The question addressed here was at which strain along [001] under uniaxial stress the transverse strain of TiIrO4 (Cmmm) would equal 0.7 % to within 0.1 %. It was answered with PBEsol calculations in the unnamed code. The grid of settings comprised -2, -1, +1 and +2 % only.

At +2 %, the initial calculation yielded -0.7 %. The value obtained so far was too low. Since a crystal that is stretched in one direction usually shrinks across it, the next run used +1 %, which gave -0.3 %. The change was in the right direction but insufficient. Continuing to -2 % gave 0.7 %. The result met the target of 0.7 % within the tolerance, so no further runs were made.